At what number of layers does the band gap of ZnCl2 (R-3m) reach 4.090 eV, within 0.020 eV? Calculations with rev-vdW-DF2 in Quantum ESPRESSO 7.5 were used to find out. Bear in mind that we can only look at 1, 2, 3 and 4 layers, since those are the settings for which runs can be done here.

At 2 layers, the starting point, the result is 4.211 eV. Too high so far, and one point is not enough to choose a direction. The second run, at 3 layers, gives 4.134 eV. Still short of the target, though in the right direction. A run further along, at 4 layers, yields 4.092 eV. The search is finished: the result lies within the tolerance, reached in three runs.

The table below lists every run described above, in the order in which they were made.

| layers | band gap (eV) |
|---|---|
| 2 | 4.211 |
| 3 | 4.134 |
| 4 | 4.092 |